SiSn (Pmma): strain along [001] under uniaxial stress required for a target volume per atom

For SiSn (Pmma), the strain along [001] under uniaxial stress giving a volume per atom of 26.491 Å³ within 0.010 Å³ is sought by calculation (PBEsol, Quantum ESPRESSO). Available settings for the runs: -3, -2, -1 and 0 %. No other values can be run.

Run 1, at 0 %, gives 26.696 Å³. The value is too high. Stretching a crystal usually gives it more volume, so the search moves to −2 %, which gives 26.493 Å³. That meets the target 26.491 Å³ within tolerance. Search stopped after two runs.